We have 15 crystals of space group Fmmm. We want one with a Young's modulus of 261.5 GPa, give or take 10.0 GPa. Each candidate is calculated in turn with PET-MAD-S 1.6 in UPET 0.3.1.

The following table lists the volume per atom of the candidates. All values come from earlier calculations.

| candidate | volume per atom (Å³) |
|---|---|
| CdSi4 | 18.841 |
| Ta2Mo | 17.216 |
| Hf2Te2H3F | 22.086 |
| VW2Si4Ge2 | 13.651 |
| AlCuSn | 17.471 |
| WMo6 | 15.842 |
| Cs2Pd3S4 | 26.812 |
| NbW2Mo2 | 16.301 |
| Cs2Pt3S4 | 27.561 |
| W2MoSi6 | 13.308 |
| NbMo2 | 16.445 |
| AgMo4 | 16.102 |
| TaMo2 | 16.400 |
| ZrTi2Zn2Sn2 | 18.367 |
| ZnCuSn | 18.443 |

We know something from earlier results. In crystals of space group Fmmm, the Young's modulus is mostly lower when the volume per atom is larger. The search uses this.

We start with NbMo2. The result is 199.1 GPa.

We are below the target. We pick a crystal with a smaller volume per atom. That is VW2Si4Ge2, with 13.651 Å³, and it gives 364.2 GPa.

Drawing a straight line through the last two results gives about 15.389 Å³ for the volume per atom. Of those left, WMo6 (15.842 Å³) is nearest: 262.8 GPa.

This is the crystal we wanted. No further candidates are needed.